This memo records a search for the biaxial strain in the (010) plane at which HfAl2PbO6 (Imm2) reaches a density of 8.239 g/cm³, give or take 0.010 g/cm³. All runs use MACE-MPA-0 in MACE. My runs are limited to -3, -2, -1 and 0 %.

Starting point: 0 %, with a result of 8.116 g/cm³.
Status: the value is too low. From physics, stretching a crystal usually lowers its density. I therefore ran -1 % next, which returned 8.192 g/cm³.
The straight line through the last two results meets the target at about -1.6 %. At -2 %, the closest setting, the result is 8.264 g/cm³.
The search ends without a match. Between the neighbouring settings -2 % and -1 % the result crosses 8.239 g/cm³, but neither run is within tolerance. I record -2 % as the closest, with 8.264 g/cm³, and estimate by straight-line interpolation that 8.239 g/cm³ would be reached at about -1.7 %.